**Which of the crystals that contain titanium has the shear modulus I want?**

The task: find among 10 crystals that contain titanium one whose shear modulus is 22 GPa, within 3 GPa. I worked through the candidates one at a time with SevenNet-0 in SevenNet 0.13.0.

For each candidate, the formation energy is known from earlier calculations. Here are the values.

| candidate | formation energy (eV/atom) |
|---|---|
| BaSrHfTiO6 (F-43m) | -3.28 |
| TiW3C2 (P6_3/mmc) | 0.03 |
| TiAlCu (half-Heusler) | -0.19 |
| HfTiTa2N4 (P2/m) | -1.40 |
| HfTiPb2O6 (P4mm) | -2.48 |
| Ba2TiNbTe6 (P-3m1) | -1.05 |
| HfTi2Nb3N6 (C2/m) | -1.39 |
| BaSrTiNbO6 (P4mm) | -2.98 |
| TiInO3 (R3c) | -2.23 |
| Ti4V4Mn4Fe3Co (I4mm) | -0.34 |

To pick the next candidate, I leaned on a pattern seen in earlier results for crystals that contain titanium: where the formation energy is higher, the shear modulus is mostly lower. The search opens with HfTiPb2O6, whose shear modulus turns out to be 43 GPa. The result is above the target, so I picked HfTiTa2N4, whose formation energy is higher at -1.40 eV/atom. It gives 85 GPa. The rule of thumb failed for HfTiTa2N4, whose result moved away from the target. So the formation energy is only part of the picture, and I continued. Since the value is too high, I chose TiAlCu, with a formation energy of -0.19 eV/atom, which is higher. The result is 32 GPa. Since the value is too high, I chose TiW3C2, with a formation energy of 0.03 eV/atom, which is higher. The result is 24 GPa. So this is the crystal the search was meant to find.